At what strain along [001] under uniaxial stress does the volume per atom of WMo3 (Pmma) come to 15.75 Å³, within 0.01 Å³? Calculations with EAM in LAMMPS will settle this. We should keep in mind that runs can only be made at the following settings: 0, +1.2, +2.4 and +3.6 %.

Starting at +2.4 %, we find 15.91 Å³. The value so far is too high. Since stretching a crystal usually gives it more volume, the next setting should lie on the side this indicates, and so we take +1.2 %, which gives 15.83 Å³. The straight line through the two most recent results crosses the target close to 0.0 %. So we run at 0 %, the nearest setting, and get 15.75 Å³. That settles it. At 0 %, the result of 15.75 Å³ lies within the tolerance, after three runs.